Aim: among 13 crystals of two elements, find one with a density of 3.891 g/cm³, within 0.300 g/cm³. Candidates are calculated one by one with PBE in VASP 6.6.1.

Known in advance for every candidate is its mean atomic mass, given here.

| candidate | mean atomic mass (u) |
|---|---|
| Cs3Ga (P-3m1) | 117.1 |
| CdTe3 (Cu3Au type) | 123.8 |
| ZnFe2 (cubic Laves) | 59.0 |
| BP2 (I4_1/amd) | 24.3 |
| Ta2Si (antifluorite) | 130.0 |
| InSb (I4mm) | 118.3 |
| SiGe2 (CdI2 type) | 57.8 |
| GaO4 (Pm-3m) | 26.7 |
| ZrSe3 (Im-3m) | 82.0 |
| IrF (CsCl type) | 105.6 |
| CuRu2 (cubic Laves) | 88.6 |
| HfI (WC type) | 152.7 |
| PbO (Cm) | 111.6 |

For crystals of two elements, earlier results link a higher mean atomic mass with a higher density in most cases. That trend steers the choice of candidate. First candidate: SiGe2. It gives 5.039 g/cm³. That is too high, so next comes a crystal with a lower mean atomic mass: GaO4, at 26.7 u. It gives 3.741 g/cm³. Having found the crystal that meets the target, the search stops after two runs.